Target Grüneisen parameter: a search through crystals of space group P-4m2 that contain sulfur

This search covers 10 crystals of space group P-4m2 that contain sulfur. It looks for a Grüneisen parameter of 0.82, within 0.02. Each run is a PBEsol calculation in Quantum ESPRESSO 7.5 for a single candidate. For each candidate, the shear modulus was calculated earlier. The table below collects these values.

```
candidate,shear modulus (GPa)
MgZnS2,23.92
Zn2SO,35.11
Cd2SeS,16.25
Be2TeS,50.92
ZnBeS2,46.61
MgHgS2,16.44
Hf2SiGeS2,96.15
Be2SeS,59.58
ZnHgS2,22.83
Zn2SeS,31.34
```

For crystals of space group P-4m2 that contain sulfur, earlier results link the shear modulus to the Grüneisen parameter. A higher shear modulus mostly means a larger Grüneisen parameter. Candidates are chosen accordingly.

The first candidate is Cd2SeS. Its Grüneisen parameter comes out as 0.45. The result falls short. The search moves to a higher shear modulus. The candidate is ZnBeS2, at 46.61 GPa. The result is 0.83. This is the crystal looked for. The search concludes.